We look for the strain along [0001] under uniaxial stress that brings the volume per atom of Si (P6_3/mmc) to 20.23 Å³ (tolerance 0.02 Å³), calculating with r2SCAN in VASP 6.6.1. Settings available for runs: 0, +0.8, +1.6 and +2.4 %. Intermediate values are not covered.

We start at 0 % and obtain 20.12 Å³.

The value so far is too low. Since stretching a crystal usually gives it more volume, the next setting is +1.6 %, which gives 20.35 Å³.

A straight line through the two latest runs hits the target near +0.77 %, so the next run is at +0.8 %. It gives 20.23 Å³.

That is close enough to the target of 20.23 Å³, and no further runs are needed.